For SiGe2Sn (P6_3mc), the question is which thickness of a hydrogen-capped film with (10-10) faces gives a minimum direct gap of 0.47 eV, within 0.05 eV. Calculations with BLYP, run in SIESTA, are used to answer it. All structures were first relaxed with PBEsol. Only then were the listed properties calculated, with a different method. Calculations are available only at the following settings: 3.6, 7.1, 10.7 and 14.3 Å.

A first calculation at 3.6 Å yields 1.28 eV. The search began at one boundary of the settings, where the value proved too high. Moving to the only side left, it tries 7.1 Å and finds 0.86 eV. The last step went the right way but not far enough, so the next run goes further, to 10.7 Å. It gives 0.50 eV. This meets the target within the tolerance, and the search stops after three runs.